**Locating a target volume per atom for MoSi2 (I4/mmm) by scanning the strain along [100] under uniaxial stress**

For MoSi2 (I4/mmm), the strain along [100] under uniaxial stress giving a volume per atom of 13.29 Å³ within 0.01 Å³ is sought through PBEsol calculations in VASP. Within this study, simulations are restricted to 0, +0.75, +1.5 and +2.25 %.

We start at +1.5 % and obtain 13.41 Å³. At this stage the result is too high. It is known that stretching a crystal usually gives it more volume. The search therefore moves to 0 %, which yields 13.29 Å³. This value is within the tolerance, and the search stops here after two runs.